## Determination of the pressure that yields a target volume per atom in Sc2Ga2InN5 (R3m)

For Sc2Ga2InN5 (R3m), the pressure is sought at which the volume per atom comes to 10.740 Å³, with a tolerance of 0.020 Å³. The runs are PBEsol calculations performed in VASP. Only the settings 0, 1.5, 3 and 6 GPa are accessible to the calculations.

At 0 GPa, the first calculation yields 10.774 Å³.

The current value is too high. It is known that pressure lowers the volume per atom. The search therefore moves to 1.5 GPa, which yields 10.698 Å³. The target, 10.740 Å³, lies between the results for 0 GPa and 1.5 GPa, which are neighbouring settings, but neither result is within the tolerance. The closest is 0 GPa, with 10.774 Å³. A linear interpolation between the two results reaches the target at about 0.7 GPa.